At which pressure does the lattice parameter a of ScAl2GaN4 (Cm) reach 11.686 Å, within 0.010 Å? I answered this with PBE calculations in VASP 6.6.1. The only settings available for runs are 0, 2.5, 5, 7.5 and 10 GPa.

I started at 0 GPa, which gives 11.857 Å. The result so far is too high. Since pressure usually shortens the lattice parameters, I moved to 2.5 GPa, which gives 11.797 Å.

Drawing a straight line through the last two results puts the target near 7.1 GPa. So next is 7.5 GPa, giving 11.687 Å. That is close enough to 11.686 Å, so I ended the search here.